Sought: a crystal among 12 crystals of space group C2/m whose formation energy is -1.69 eV/atom, within 0.07 eV/atom. The formation energy is obtained with SevenNet-0 in SevenNet, for one candidate at a time.

Values of the mean nearest-neighbour distance from earlier calculations are given below for all candidates.

```
candidate    mean nearest-neighbour distance (Å)
Mg2MnB6                                    1.907
Cd8Ni3Ir3                                  2.666
W7Mo                                       2.754
Zr3Ti2N5                                   2.191
Al5Ga                                      2.831
ScGa2In3N6                                 2.244
Hf2TiWC4                                   2.206
Sc6GaN7                                    2.213
Sn6Te5Se                                   3.113
ZrHf3Ti2N6                                 2.185
Li2NbBiO6                                  2.064
Al5NiCu2Rh2                                2.458
```

The choice was guided by earlier results for crystals of space group C2/m, in which the formation energy is mostly higher where the mean nearest-neighbour distance is larger.

The search begins with Al5NiCu2Rh2, which gives -0.63 eV/atom. A crystal with a smaller mean nearest-neighbour distance is required, as the last value is too high. Li2NbBiO6, whose mean nearest-neighbour distance is 2.064 Å, yields -1.83 eV/atom. A straight line through the last two results puts the target at a mean nearest-neighbour distance of about 2.110 Å. Of the remaining candidates, ZrHf3Ti2N6 comes closest (2.185 Å), and it gives -1.77 eV/atom. A straight line through the last two results puts the target at a mean nearest-neighbour distance of about 2.346 Å. Of the remaining candidates, ScGa2In3N6 comes closest with 2.244 Å, and it gives -0.20 eV/atom. The last value lies above the target. Moving to a smaller mean nearest-neighbour distance, Zr3Ti2N5 (2.191 Å) is calculated, and -1.71 eV/atom is obtained. The target -1.69 eV/atom is thereby met, so this crystal was taken as the one looked for.